The aim is to find the pressure that brings the lattice parameter a of WS2 (R3m) to 3.1900 Å with a tolerance of 0.0008 Å. Calculations are carried out at the GFN1-xTB level in tblite. No settings other than 0, 0.5, 1 and 1.5 GPa were included in the calculations.

An initial run at 1.5 GPa yields 3.1848 Å. The result to date is too low. It is established that pressure usually shortens the lattice parameters, so the search continues with 1 GPa, for which a value of 3.1900 Å is obtained. Agreement with 3.1900 Å is thus achieved within the tolerance, concluding the search after two runs.